This search covers 13 crystals that contain nitrogen and targets a band gap of 2.595 eV within 0.100 eV. The band gap is calculated for each candidate in turn, with LDA in VASP. All structures had been relaxed with rVV10 before these calculations.

The candidates and their known mean atomic mass are as follows.

| candidate | structure | mean atomic mass (u) |
|---|---|---|
| B2PN | P-3m1 | 17 |
| AlB2N3 | C2/m | 15 |
| AlB2N3 | R32 | 15 |
| H15C7N2ClO4 | P1 | 8 |
| AlBN2 | Amm2 | 16 |
| AlB3N4 | C2/m | 14 |
| AlBN2 | C2/m | 16 |
| BN | P6_3/mmc | 12 |
| Al5InAsN5 | P3m1 | 33 |
| AlB3N4 | Amm2 | 14 |
| Sc5InSbN5 | P3m1 | 44 |
| B2AsN | C2/m | 28 |
| YAlBN3 | P-3m1 | 28 |

Among crystals that contain nitrogen, a higher mean atomic mass has mostly gone with a smaller band gap in earlier results. We use this to pick candidates.

1. Our first calculation, for H15C7N2ClO4, yields 4.205 eV.
2. The result is above the target. Next is B2PN, with a higher mean atomic mass of 17 u, giving 0.000 eV.
3. A straight line through the last two results puts the target at a mean atomic mass of about 11 u. The closest remaining candidate is BN (12 u), which gives 3.412 eV.
4. The value is above the target. The next candidate should have a higher mean atomic mass. AlBN2 (Amm2) has 16 u, and it gives 2.586 eV.

This crystal fits the search, and no further candidates need to be checked.